**Among crystals that contain lithium: a crystal with a target formation energy**

Among 14 crystals that contain lithium, the one with a formation energy of −0.5674 eV/atom, within 0.1000 eV/atom, is sought. The formation energy is calculated for one candidate at a time, with PBE in Quantum ESPRESSO 7.5. Values of mean nearest-neighbour distance from earlier calculations are available for all candidates. They are shown here.

```
candidate	structure	mean nearest-neighbour distance (Å)
Li4MnCuO4	P2/m	1.940
Li2NbCo3O8	R-3m	1.929
LiPd2BiO4	P4/nmm	2.018
NaLiICl	R3m	2.856
Li2AgSn	Heusler	2.827
Li2MgPb	P6_3/mmc	2.866
NaLiIr2O4	P2/m	2.157
Li2BiSbF12	P-1	1.990
LiMg2	P6_3/mmc	3.060
Li2HfWO6	R3	1.966
LiCd	WC type	2.988
KLiTa2O6	R32	2.091
LiGaTeS	P3m1	2.657
LiGaO2	Pna2_1	1.899
```

For crystals that contain lithium, earlier results indicate that mean nearest-neighbour distance and formation energy mostly rise together. The candidates are chosen with this in mind.

For LiGaO2, taken first, a formation energy of −2.0191 eV/atom is found. Too low a value is found. Next comes LiGaTeS, whose mean nearest-neighbour distance is larger, at 2.657 Å. The result is −0.5822 eV/atom. The target of −0.5674 eV/atom is met by this crystal. The search stops here.